## The density of Ta2Nb2AsP3 (Cm) as the biaxial strain in the (010) plane is varied

Using UPET and PET-MAD-S 1.6, we look for the biaxial strain in the (010) plane at which the calculated density of Ta2Nb2AsP3 (Cm) equals 9.00 g/cm³, allowing a deviation of 0.03 g/cm³. Keep in mind that runs are available only at -2.4, -1.2, 0, +1.2 and +2.4 %, so the answer has to be one of these values.

As a starting point we take 0 %, and the result is 9.14 g/cm³. Since the value is too high and stretching a crystal usually lowers its density, there is no need to test settings on the other side. The next run, at +1.2 %, produces 9.00 g/cm³. This result is within the tolerance, which completes the search.